This experiment searches 14 crystals that contain nickel for a bulk modulus of 28 GPa, with a tolerance of 5 GPa. The bulk modulus of each candidate is obtained separately with PBE in VASP.

The table below lists the volume per atom of each candidate, taken from earlier calculations.

| candidate | structure | volume per atom (Å³) |
|---|---|---|
| NiPb2 | Pnnm | 24.4 |
| Al2NiRu | P4/mmm | 12.9 |
| NiRuSiGe | P2_1 | 13.1 |
| Fe2Ni | I4/mmm | 11.4 |
| AlNi3 | Cu3Au type | 11.3 |
| Al4Ni3Cu | Im-3m | 12.4 |
| NiAu | P4/mmm | 14.4 |
| NiAg3 | Cu3Au type | 16.0 |
| KNiF3 | cubic perovskite | 13.6 |
| Ti4Ni3PtSi4 | P-43m | 15.1 |
| Na2NiO2 | I4/mmm | 19.6 |
| NiAs2 | Pa-3 | 16.2 |
| NiIr | P4/mmm | 12.8 |
| CoNiPd | P3m1 | 12.6 |

For crystals that contain nickel, previous results show that the bulk modulus is mostly lower where the volume per atom is larger. The next candidate is chosen with this in mind.

Candidate 1: KNiF3. Result: 75 GPa. The result exceeds the target. The next candidate therefore has a larger volume per atom: NiAs2 (16.2 Å³), which gives 116 GPa. NiAs2 does not follow the working rule: its result lies further from the target. The volume per atom cannot be the whole story, so the search proceeds. Since the value lies above the target, Na2NiO2 is chosen for its larger volume per atom of 19.6 Å³. Its result is 31 GPa. The search stops at Na2NiO2, whose result of 31 GPa meets the target. Total: three runs.